At which share of Pt replaced by Pd does the volume per atom of Ni3Pt3SiGe2 (Pm) reach 13.56 Å³, within 0.01 Å³? PET-OMat-S calculations in UPET 0.3.1 answer this. No setting other than 0, 33.3, 66.7 and 100 % can be run.

The run at 33.3 % comes first and returns 13.73 Å³. The result is above the target, and the direction to move is not yet known. A run at 66.7 % gives 13.68 Å³. The target is still not reached after a step in the right direction, so the next run is at 100 %: 13.56 Å³. The result is close enough to 13.56 Å³, and the search ends here.